The task is to find the thickness of a film with (100) faces that puts the electron affinity of SiO2 (rutile) at 3.38 eV, with a tolerance of 0.02 eV. We calculate with HSE06@PBE, using GPAW 26.7.0. The crystal structures were relaxed beforehand with r2SCAN, a different method from the one used here. The available settings are 4.2, 6.3, 8.4 and 10.5 Å. There are no runs at any other setting.

At 4.2 Å, the result is 3.54 eV. We started at one end of the settings and landed too high. So the search continues on the only side left, with 8.4 Å, giving 3.27 eV. The target lies between the results at 4.2 Å and 8.4 Å, so next is 6.3 Å, between the two. It gives 3.38 eV. This lies within the tolerance of the target, and the search is done.